Using r2SCAN in the unnamed plane-wave code, we calculate the substitution energy of 11 point defects in crystals that contain zinc one at a time until one comes to 5.3 eV, within 0.2 eV. Earlier calculations provide the change in volume per atom of every candidate. We collect them in the following table.

| candidate | crystal structure | defect | change in volume (%) |
|---|---|---|---|
| Mg2Zn2HgSe5 | I-4m2 | As-doped, cell of 50 atoms | 0.162 |
| ZnWO4 | P2/c | As-doped, cell of 24 atoms | 24.697 |
| Mg3ZnO4 | P2/m | Cu-doped, cell of 32 atoms | -0.111 |
| ZnGeO3 | Pnma | S-doped, cell of 40 atoms | 3.732 |
| ZnO | wurtzite | Pt-doped, cell of 36 atoms | 1.088 |
| MgZnO2 | R-3m | Bi-doped, cell of 32 atoms | 6.631 |
| Ba2ZnAsN | P2_1/m | Al-doped, cell of 40 atoms | 0.244 |
| MgZn4O5 | I4/mmm | Sn-doped, cell of 50 atoms | 2.961 |
| Mg3Zn2O5 | I4/mmm | In-doped, cell of 50 atoms | 2.803 |
| ZnCu2GeS4 | I-42m | Cd-doped, cell of 40 atoms | 1.359 |
| Zn2Cd2SeS3 | R3m | In-doped, cell of 32 atoms | 1.165 |

Among point defects in crystals that contain zinc, a larger change in volume per atom has mostly gone together with a higher substitution energy in earlier results. This helps us decide which candidate to try. As-doped ZnWO4 goes first, with a substitution energy of 6.3 eV. Too high, so we move to a smaller change in volume per atom and try S-doped ZnGeO3 (3.732 %). Its result is 4.0 eV. That is too low, so next comes a crystal with a larger change in volume per atom: Bi-doped MgZnO2, whose change in volume per atom is 6.631 %. It gives 5.3 eV. Its value matches the target of 5.3 eV within the tolerance, so this is the crystal the search was meant to find.